The question for PbTe (rock salt) is at which strain along [111] under uniaxial stress its volume per atom reaches 34.72 Å³, within 0.02 Å³. I am answering it with HSE06 calculations in the unnamed code. My runs are restricted to 0, +1.2, +2.4 and +3.6 %.

I started at 0 %, which gives 34.59 Å³. The value so far was too low. Since stretching a crystal usually gives it more volume, I moved to +1.2 %, on the side this points to, and obtained 34.73 Å³.

With that, the target of 34.72 Å³ is met within the tolerance, after two runs in total. Interpolated between my runs, a value of exactly 34.72 Å³ corresponds to roughly +1.11 %.